# The mean nearest-neighbour distance of ZrHfS4 (P-3m1) as a function of share of Zr replaced by Ti: locating the target

For ZrHfS4 (P-3m1), we are looking for the share of Zr replaced by Ti that gives a mean nearest-neighbour distance of 2.514 Å within 0.003 Å. Each run is a MACE-MPA-0+D3(BJ) calculation in MACE 0.3.16. For now, the set of settings we can run is limited to 0, 25, 50, 75 and 100 %.

At 0 %, the starting point, the result is 2.549 Å.

A value that is too high from the very end of the range narrows things down to one side. Our next run therefore used 50 %, and it returned 2.495 Å.

Drawing a straight line through the last two results puts the target near 32 %. We ran the closest available setting, 25 %, and got 2.513 Å.

That result falls inside the tolerance, which completes the search.